## Finding the biaxial strain in the (0001) plane that gives TaSe2 (R-3m) a chosen density

The question is at which biaxial strain in the (0001) plane the density of TaSe2 (R-3m) reaches 8.19 g/cm³, within 0.02 g/cm³. Calculations with r2SCAN+D3(BJ) in GPAW answer it. The calculations cover only the settings -1.6, -0.8, 0, +0.8 and +1.6 %.

Starting at 0 %, the value is 8.41 g/cm³. So far the value is too high. It is known that stretching a crystal usually lowers its density. The search therefore moves to +1.6 %, which gives 8.20 g/cm³. The result is close enough to the target. The search took two runs.